### Finding the strain along [100] under uniaxial stress that gives AlIn3As4 (Cm) a chosen transverse strain

At what strain along [100] under uniaxial stress does the transverse strain of AlIn3As4 (Cm) reach -0.42 %, within 0.05 %? Calculations with PBE in VASP answer this. Only -2, -1, +1 and +2 % are open to calculation.

At -2 %, the result is 0.47 %. So far the result is too high. We know that a crystal that is stretched in one direction usually shrinks across it. That points to +1 %, which gives -0.22 %.

The linear estimate from the last two runs is about +1.9 %. We take +2 %, the nearest available, and obtain -0.44 %. The target is -0.42 %, and this result lies within the tolerance. We stop here.